# Band gap among crystals of space group R-3

Out of 11 crystals of space group R-3, we want the one with a band gap of 4.2 eV, within 0.2 eV. Calculations use PBE in Quantum ESPRESSO 7.5 and treat one candidate at a time. The crystal structures had been relaxed with PBEsol before these calculations.

The mean atomic mass is already known for every candidate and is listed below.

| candidate | mean atomic mass (u) |
|---|---|
| Li2NbBiS6 | 51 |
| MgNi4S6 | 41 |
| YCu3Se3 | 74 |
| IClO | 59 |
| AlGaO3 | 29 |
| Ba2TaBiO6 | 76 |
| Li8TiO6 | 13 |
| Li2NbBiSe6 | 79 |
| CaMgC2O6 | 18 |
| Li2NbBiO6 | 41 |
| CsBrF6 | 41 |

For crystals of space group R-3, earlier results suggest a simple rule: a higher mean atomic mass usually means a smaller band gap. We let this rule steer the search.

The first calculation, for Li2NbBiSe6, gives 0.0 eV.

As the value falls short of the target, the next candidate is chosen with a lower mean atomic mass. This is AlGaO3 (29 u), which yields 4.1 eV.

This is the crystal that meets the target of 4.2 eV, so the search is complete.